I want to find the strain along [100] under uniaxial stress at which SrEuVO4 (I4mm) has a volume per atom of 12.533 Å³, within 0.010 Å³. For this, I run PBEsol calculations in VASP. I can run the calculations only at the following settings: -2, -1, 0, +1 and +2 %.

Run 1 is at 0 %. It gives 12.650 Å³. So far the value is too high. It is known that stretching a crystal usually gives it more volume. I therefore choose -2 % as the next setting and obtain 12.527 Å³. With this the target is met, and I close the search after two runs.